Finding the biaxial strain in the (0001) plane that gives TaW3Mo2N6 (P3m1) the right density

The question is which biaxial strain in the (0001) plane gives TaW3Mo2N6 (P3m1) a density of 13.66 g/cm³, within a tolerance of 0.03 g/cm³. Each step is a calculation with r2SCAN, carried out in VASP 6.6.1. Runs are available at -1.6, -0.8, 0, +0.8 and +1.6 % and at no other settings.

To begin with, a run at 0 % gives 13.52 g/cm³.

It is known that stretching a crystal usually lowers its density. Since the value found so far is too low, the search shifts accordingly to -0.8 %, where the result is 13.66 g/cm³. The result sits close enough to the target to count as a hit, and the search finishes after two runs.